## Tuning the minimum direct gap of Mg4CdO5 (Immm) by pressure

The pressure is sought at which the minimum direct gap of Mg4CdO5 (Immm) comes to 4.749 eV, to within 0.010 eV. Runs use mBJ with VASP. The geometries were relaxed with PBEsol prior to these calculations. The answer is limited to the computed settings, which are 0, 2, 4 and 8 GPa.

Starting at 0 GPa, the run gives 4.676 eV. A value below the target at the end of the range leaves only one direction open. The run with 4 GPa comes next and gives 4.827 eV. The last two results, joined by a straight line, point to about 1.9 GPa. At 2 GPa, the nearest setting, the result is 4.753 eV. This satisfies the tolerance. No more settings are tried.